### Searching single layers for a target ionisation energy

Search among 12 single layers for one with an ionisation energy of 6.6 eV, with a tolerance of 0.1 eV. The ionisation energy of each candidate is calculated in turn, with LAK in VASP 6.6.1. Relaxation of the structures was done separately, with r2SCAN+D3(BJ), ahead of these runs.

Band gaps for each candidate, from earlier calculations:

| candidate | band gap (eV) |
|---|---|
| InBr3 | 3.894 |
| Sb2Te2Se | 0.924 |
| HfS2 | 1.921 |
| SiP | 2.435 |
| ZrSn3Se8 | 0.839 |
| ZrHf4Se10 | 1.077 |
| BiIO | 2.108 |
| ZrPtSn2Se8 | 0.822 |
| MoS2 | 1.817 |
| Sb4Te5Se | 0.813 |
| GaSe | 2.933 |
| ZrSeS | 1.089 |

Within single layers, earlier results mostly pair a larger band gap with a higher ionisation energy. The selection follows this.

Starting with InBr3, the result is 7.7 eV. With the value too high, BiIO comes next for its smaller band gap of 2.108 eV, and it gives 6.6 eV. That matches the target within tolerance, and the search ends with this crystal.